For Nb3Pt (Pm-3n), the goal is a lattice parameter a of 5.134 Å, with a tolerance of 0.003 Å. The setting to vary is the pressure, and each run is a PET-OMat-S calculation in UPET 0.3.1. The available runs cover 0, 2, 4, 6 and 8 GPa and nothing in between.

The search opens at 0 GPa, where the result is 5.200 Å. The value so far is too high. Since pressure usually shortens the lattice parameters, the next setting to try is 2 GPa, which gives 5.182 Å. A straight line through the last two runs reaches the target at about 7.3 GPa. The nearest available setting is 8 GPa, which gives 5.134 Å. The value meets the target of 5.134 Å within the tolerance. The search is complete after three runs.

The table below lists every run described above, in the order in which it was made.

| pressure (GPa) | a (Å) |
|---|---|
| 0 | 5.200 |
| 2 | 5.182 |
| 8 | 5.134 |